Target: a surface energy of 1.236 J/m², within 0.020 J/m², among 11 films that contain indium. Each candidate is calculated separately with PBE in SIESTA 5.4.2. From earlier calculations, the mean nearest-neighbour distance of each candidate is already known:

| candidate | crystal structure | film | mean nearest-neighbour distance (Å) |
|---|---|---|---|
| InBi(110) | zinc blende | 14.5 Å | 2.965 |
| In3Sb2As(100) | I-4m2 | 6.9 Å | 2.798 |
| ScInN2(010) | Pmmn | 6.9 Å | 2.262 |
| InP(10-10) | wurtzite | 7.3 Å | 2.544 |
| InSb(110) | zinc blende | 14.1 Å | 2.874 |
| In2AsP(11-20) | R3m | 6.4 Å | 2.611 |
| ScInO3(001) | C2/m | 13.1 Å | 2.102 |
| InCuO2(10-10) | R-3m | 5.7 Å | 1.895 |
| In3SbP2(11-20) | P3m1 | 4.4 Å | 2.596 |
| GaInAsN(11-20) | P3m1 | 5.7 Å | 2.119 |
| InTe(110) | rock salt | 6.7 Å | 3.110 |

Among films that contain indium, a larger mean nearest-neighbour distance has mostly gone with a lower surface energy in earlier results, so the search uses that as a guide. Starting with InSb(110), the calculated surface energy is 0.388 J/m². That's too low, so next is a crystal with a smaller mean nearest-neighbour distance: InCuO2(10-10), at 1.895 Å. It gives 1.247 J/m². This result fits, so this crystal is the answer and the search ends.